# NbBi (I4_1md): reaching a target strain normal to the plane by varying the biaxial strain in the (001) plane

We want to find the biaxial strain in the (001) plane at which the strain normal to the plane of NbBi (I4_1md) reaches -1.56 %, within 0.20 %. To answer this, we run PW91 calculations in GPAW. For this question, results are available only for -1.6, -0.8, +0.8 and +1.6 %.

We start with -1.6 % and obtain 2.55 %.

The result is too high. Physics helps with the next choice here: a crystal that is stretched in a plane usually gets thinner across it. Following this, we move to +0.8 %, which gives -0.85 %.

By a linear estimate through the last two runs, the target lies near +1.30 %. The run at +1.6 %, the nearest available setting, gives -1.64 %.

With this, the target of -1.56 % is met within the tolerance, and we stop.

For reference, here are all of these runs again, in the order in which they were made.

```
strain (%),normal strain (%)
-1.6,2.55
0.8,-0.85
1.6,-1.64
```